### Minimum direct gap of SiO2 (P3_121) against thickness of a film with (0001) faces, aiming for a target value

This search looks for the thickness of a film with (0001) faces giving SiO2 (P3_121) a minimum direct gap of 3.676 eV, with a tolerance of 0.009 eV. Each run is a PBE calculation in VASP. We can run at 5.5, 7.4, 9.2 and 11 Å and at no other settings.

Starting at 9.2 Å, the result is 3.631 eV.
The result falls short of the target, but one run alone says nothing about the direction, so 11 Å is tried next and gives 3.681 eV.
Inside the tolerance, so no further runs are needed. Two runs in all.